## Finding a wanted transverse speed of sound among crystals with the cubic perovskite structure that contain oxygen

Using MACE with MACE-MPA-0, we go through 14 crystals with the cubic perovskite structure that contain oxygen, one at a time, to find a transverse speed of sound of 3.67 km/s within 0.07 km/s. For each candidate, the mean nearest-neighbour distance is known from earlier calculations and appears below.

\begin{tabular}{lr}
\hline
candidate & mean nearest-neighbour distance (Å) \\
\hline
CaSiO3 & 1.950 \\
CaTiO3 & 2.105 \\
SrHfO3 & 2.242 \\
AlBiO3 & 2.061 \\
CsNbO3 & 2.263 \\
MgTiO3 & 2.083 \\
SrGeO3 & 2.087 \\
BaTiO3 & 2.183 \\
GeSiO3 & 1.962 \\
MgSnO3 & 2.178 \\
BaSnO3 & 2.265 \\
SrSnO3 & 2.225 \\
ZrSnO3 & 2.267 \\
CaSnO3 & 2.202 \\
\hline
\end{tabular}

Among crystals with the cubic perovskite structure that contain oxygen, a larger mean nearest-neighbour distance has mostly gone with a lower transverse speed of sound in earlier results, which helps us decide what to try. We start with CaTiO3, whose transverse speed of sound comes out as 5.13 km/s. That is too high, so the next candidate should have a larger mean nearest-neighbour distance: BaSnO3, with 2.265 Å. It gives 3.47 km/s. From a straight line through the last two points, the target should sit at a mean nearest-neighbour distance of about 2.246 Å. SrHfO3, at 2.242 Å, is the closest one left and gives 3.67 km/s. That matches the target of 3.67 km/s, so this is the crystal we were looking for, found after three runs.